The aim of this search is to find the biaxial strain in the (001) plane at which the strain normal to the plane of Al4CuRu (P4/nmm) reaches -1.009 %, within 0.200 %. The question is answered with PBE calculations in the unnamed code. The calculations are possible at the settings -2, -1, +1 and +2 % and at no others.

The first calculation, at +2 %, gives -1.816 %. A crystal that is stretched in a plane usually gets thinner across it, as is known from physics. With the current value too low, this fixes the side on which the next setting lies, and -1 % was therefore run. Its result was 1.159 %.

By a linear estimate from the two most recent runs, the target lies at about +1.2 %. The calculation at the nearest available setting, +1 %, gives -0.970 %. This is within the tolerance, and the search ends here after three runs.